## Finding a chosen maximum zone-centre phonon frequency without LO shift among crystals of four elements

Here the question is which of 12 crystals of four elements gives a maximum zone-centre phonon frequency without LO shift of 552.9 cm⁻¹. A deviation of 20.0 cm⁻¹ is allowed. The maximum zone-centre phonon frequency without LO shift is calculated candidate by candidate, using PBE in the unnamed plane-wave code.

Each candidate's bulk modulus comes from an earlier calculation. The table gathers these values.

```
candidate           bulk modulus (GPa)
NiSnPF (P4/mmm)                   63.3
Lu2Sc6CN (Fm-3m)                  77.4
CuHgTeS (P-4m2)                   52.0
LiZrNbAu (Pmm2)                  107.2
ZnCdSnO4 (Pmma)                  129.7
Ba2AuPtAs2 (P-6m2)                58.3
MgHgTeSe (R3m)                    37.6
ZnInTlO4 (R3m)                   122.2
LiLaTi2O6 (P4/mmm)               179.6
ZnBeTeSe (P3m1)                   56.1
GaCuSeS (Cc)                      67.2
Zn3CdSeS3 (Cm)                    61.0
```

Among crystals of four elements, a higher bulk modulus mostly goes with a higher maximum zone-centre phonon frequency without LO shift. Earlier results show this. We use it to pick the next candidate. The search begins with Ba2AuPtAs2. The maximum zone-centre phonon frequency without LO shift is 165.6 cm⁻¹. This lies below the target. A higher bulk modulus should help. ZnCdSnO4 is taken next, with a bulk modulus of 129.7 GPa. The result is 647.1 cm⁻¹. A linear estimate from the last two results gives a bulk modulus of about 115.7 GPa. ZnInTlO4 is nearest among those left. Its bulk modulus is 122.2 GPa, and it gives 549.6 cm⁻¹. This crystal meets the target of 552.9 cm⁻¹. The search is complete.